# Picking out a crystal with the right volume per atom from crystals of three elements

Here we search among 12 crystals of three elements for a volume per atom of 11.144 Å³. A result within 0.700 Å³ counts as a match. We calculate the candidates one after another with HISS in the unnamed plane-wave code. Before we start, it helps to look at the known mean atomic mass of each candidate, listed below.

| candidate | structure | mean atomic mass (u) |
|---|---|---|
| BaCaPb4 | Pnma | 167.70 |
| AlCu5Hg2 | Fmmm | 93.24 |
| V6GeSn | Pm-3 | 62.12 |
| B4AsP3 | Cm | 26.39 |
| ScNbO4 | P2/c | 33.64 |
| NiWSe4 | P2/c | 93.07 |
| HfMoSi | P-62m | 100.84 |
| TiVO4 | Pmn2_1 | 27.13 |
| SrCo2O3 | Cmmm | 42.25 |
| V6SiSn | Pm-3 | 56.56 |
| BaMgSi3 | I-4m2 | 49.18 |
| SnPb3Se4 | C2/m | 132.02 |

Earlier results for crystals of three elements show that those with a higher mean atomic mass mostly have a larger volume per atom as well. We can use this to guide our choice among the candidates. First we take SrCo2O3, for which the volume per atom is 12.941 Å³. Since the value exceeds the target, the next candidate should have a lower mean atomic mass. The calculation for TiVO4, whose mean atomic mass is 27.13 u, gives 10.865 Å³. We can stop here: this crystal meets the target of 11.144 Å³.